Find the biaxial strain in its plane that brings the ionisation energy of Mg2Cd2I5Cl3 (single layer) to 6.104 eV within 0.010 eV. Calculations use PBEsol in VASP. The available settings are 0, +1, +2 and +4 %. Runs cannot be performed anywhere else.

A first calculation at +4 % yields 6.388 eV. The first run, at the outermost setting, gave a value that is too high. With that, the search can only move in one direction. Next comes +2 %, with a result of 6.252 eV. A straight line through the last two runs reaches the target at about −0.2 %. The nearest available setting is 0 %, which gives 6.099 eV. This falls within the tolerance, which ends the search.